Here we search for one setting. What share of Ca replaced by Mg brings the Grüneisen parameter of CaCN2 (R-3m) to 1.02? We accept any result within 0.02. The runs use VASP with PBEsol. The answer must come from the settings we can actually run. Those are 0, 33.3, 66.7 and 100 %, and only those.

Run one, at 100 %, gives 1.23. We started at the extreme setting. The value was too high. So we can only move in one direction, and 66.7 % comes next. It gives 1.17. The last step went the right way, but not far enough. So we go further, to 33.3 %. It gives 1.08. From a straight line through the last two results, we expect the target near 11 %. The nearest setting on offer is 0 %. There we get 0.97. Neither 0 % nor 33.3 % works. They are neighbouring settings, and the target of 1.02 lies between their results, but outside the tolerance of each. The best we can offer is 0 %, with 0.97. A straight line between the two points crosses the target at about 15 %.